## Which of the crystals that contain ruthenium has the wanted density of states near the Fermi level

Target: a density of states near the Fermi level of 1.06 states/eV per atom, within 0.03 states/eV per atom. Candidates: 10 crystals that contain ruthenium. Each is calculated in turn with PBE, using GPAW. Earlier calculations give the mean nearest-neighbour distance of each candidate:

\begin{tabular}{lr}
\hline
candidate & mean nearest-neighbour distance (Å) \\
\hline
ZrCoRuSi2 (I-4m2) & 2.448 \\
Co3Ru3WMo (P-6m2) & 2.600 \\
TaRuCN (P4/mmm) & 2.173 \\
Zn4CuRu (P6/mmm) & 2.518 \\
Ni2RuGe (Heusler) & 2.532 \\
CaRuSeO2 (P4/mmm) & 2.257 \\
LaRu3Sn2 (P6/mmm) & 2.790 \\
Ni3RuSn4 (R3) & 2.657 \\
RuB4 (Pnnm) & 1.804 \\
Ru3Mo (P-6m2) & 2.679 \\
\hline
\end{tabular}

For crystals that contain ruthenium, a larger mean nearest-neighbour distance has mostly gone with a higher density of states near the Fermi level in earlier results, and the choice follows this. The search starts with Co3Ru3WMo, which gives 0.81 states/eV per atom. The result is below the target. A larger mean nearest-neighbour distance is needed, so LaRu3Sn2 (2.790 Å) comes next and gives 1.12 states/eV per atom. Linear estimate from the last two results: mean nearest-neighbour distance about 2.753 Å. The nearest remaining candidate, Ru3Mo at 2.679 Å, gives 0.98 states/eV per atom. All three runs are done, and none gives the wanted crystal. By the search rule and the results, its mean nearest-neighbour distance should be between 2.679 Å and 2.790 Å, but no untried candidate falls there. The closest result was 1.12 states/eV per atom, for LaRu3Sn2.